The aim is to find, among 12 crystals that contain lanthanum, one with a longitudinal speed of sound of 3.80 km/s, within 0.10 km/s. Candidates are calculated one after another with SevenNet-0 in SevenNet 0.13.0.

For each candidate, the mean atomic mass is already available:

```
candidate   structure  mean atomic mass (u)
Sr3LaBi2         Immm                 136.6
La2SnPbO6         R-3                  70.0
LaScHf2O7        Immm                  59.3
LaLuTa2O8          C2                  67.0
LaCN2F           Cmcm                  39.6
NaLaHf2O6      P4/mmm                  61.5
LaScHf2O7        C2/c                  59.3
LaSc2TiO6       P-3m1                  37.3
SrLaTiAlO6      F-43m                  39.7
LaAl3Hg          I4mm                  84.1
LaYP2O8         I-4m2                  34.8
La2YAlO6         C2/m                  49.0
```

For crystals that contain lanthanum, earlier results show that the longitudinal speed of sound is mostly lower where the mean atomic mass is higher. This helps in choosing which candidate to try.

First comes LaScHf2O7 (Immm), with a longitudinal speed of sound of 5.60 km/s. That is too high, so the next candidate has a higher mean atomic mass: LaAl3Hg, with 84.1 u. It gives 3.78 km/s. The result meets the target value 3.80 km/s. This crystal is the one sought, found after two runs.